# Matching a target surface energy within films with (11-20) faces that contain silver

Target: a surface energy of 1.13 J/m², within 0.01 J/m². Candidates: 12 films with (11-20) faces that contain silver. I calculate them one by one with EAM, in LAMMPS. I start from the mean nearest-neighbour distances calculated earlier for each candidate.

```
candidate       crystal structure    film  mean nearest-neighbour distance (Å)
Al5Ag2(11-20)                R-3m   7.2 Å                               2.7829
CoCu2Ag(11-20)               P3m1   3.9 Å                               2.5050
AlCuAg2(11-20)               P3m1   5.7 Å                               2.6368
Al2NiAg(11-20)                R3m   4.3 Å                               2.6208
CuAg(11-20)                  P3m1   4.1 Å                               2.5623
Al3CuAg(11-20)               P3m1   4.3 Å                               2.6075
AgAu(11-20)               WC type   4.4 Å                               2.7042
Cu2Ag(11-20)                P-3m1   5.4 Å                               2.5409
CoCuAg(11-20)                P3m1   6.6 Å                               2.5108
CoAg(11-20)               WC type   6.7 Å                               2.5413
AlAg(11-20)               WC type   7.4 Å                               2.7567
Al6Ag(11-20)                  R-3  11.3 Å                               2.7753
```

Among films with (11-20) faces that contain silver, a larger mean nearest-neighbour distance has mostly gone with a lower surface energy in earlier results. This guides my choice.

AgAu(11-20) comes first. It gives 1.16 J/m².

Too high. Moving to a larger mean nearest-neighbour distance, the next choice is AlAg(11-20) (2.7567 Å), which yields 1.12 J/m².

That is the crystal sought. I needed two runs to find it.